Adjusting strain along [001] under uniaxial stress to reach a target minimum optical phonon frequency in RuO2 (rutile)

The question is at which strain along [001] under uniaxial stress the minimum optical phonon frequency of RuO2 (rutile) reaches 174.85 cm⁻¹, within 0.50 cm⁻¹. Calculations with PBEsol in the unnamed code are used to answer it. Calculations could be carried out only at the following settings: -1, -0.5, 0, +0.5 and +1 %.

At 0 %, the result was 179.94 cm⁻¹. The value exceeds the target, and one run alone does not indicate the direction. A second run at +0.5 % gave 182.24 cm⁻¹. The last two results, joined by a straight line, indicate roughly -1.11 %. At -1 %, the closest setting, the result was 174.87 cm⁻¹. This result falls within the accepted tolerance around the target of 174.85 cm⁻¹. No further setting was tested.

The table below records each of these runs in the sequence in which it was performed.

```
strain (%),min. optical phonon at Γ (cm⁻¹)
0,179.94
0.5,182.24
-1,174.87
```